Target: a transverse speed of sound of 3.540 km/s, within 0.040 km/s. Candidates: 11 crystals that contain tantalum. Each is calculated in turn with MACE-MPA-0 in MACE. For each candidate, the mean atomic mass is already known. It is given below.

| candidate | structure | mean atomic mass (u) |
|---|---|---|
| Ta4VC5 | C2/m | 83 |
| TiTaN2 | R-3m | 64 |
| Ta4NbW3C4 | Pm | 118 |
| Ta3Cr5 | P4/mmm | 100 |
| TaVO4 | P-42_1m | 49 |
| Ta5V5N12 | P321 | 60 |
| Ta6RhIr | Pm-3 | 173 |
| LaTaO4 | P2/c | 64 |
| ScTaO4 | P2_1 | 48 |
| Ta4Nb2CN2 | P1 | 106 |
| Hf2TaC2N | P-3m1 | 96 |

Earlier results for crystals that contain tantalum show a trend. Those with a higher mean atomic mass mostly have a lower transverse speed of sound. This guides the choice of candidates.

1. The first candidate is Ta3Cr5. Its transverse speed of sound comes out as 2.665 km/s.
2. Since the value is too low, ScTaO4 follows. Its mean atomic mass of 48 u is lower. The calculation gives 3.611 km/s.
3. The last two results define a straight line. It reaches the target near a mean atomic mass of 52 u. TaVO4 is the nearest candidate left, at 49 u. It gives 3.563 km/s.

Its value meets the target of 3.540 km/s within the tolerance. The search stops with this crystal.